### Volume per atom of MgZnO2 (P3m1) as a function of strain along [0001] under uniaxial stress

PBEsol calculations with VASP 6.6.1 locate the strain along [0001] under uniaxial stress giving MgZnO2 (P3m1) a volume per atom of 11.82 Å³ (tolerance 0.01 Å³). Calculations are available only at -1, 0, +1 and +2 %.

A first calculation at 0 % yields 11.86 Å³.

The current value is too high, and stretching a crystal usually gives it more volume. The search therefore moves to -1 %, with 11.82 Å³. The result lies within tolerance, so the search stops after two runs.